The aim here is to find the biaxial strain in the (001) plane that gives TiNbN2 (P4/mmm) a strain normal to the plane of 0.775 %, within 0.070 %. All runs use PBE, in GPAW 26.7.0. Values can be obtained at -1.5, -0.75, +0.75 and +1.5 %, but not in between.

A first run is made at −0.75 %. The result is 0.387 %. The result so far is too low. Since a crystal that is stretched in a plane usually gets thinner across it, the next setting is −1.5 %. It gives 0.781 %. That is within the tolerance, so no further run is needed. Interpolating between the runs gives about −1.489 % for exactly 0.775 %.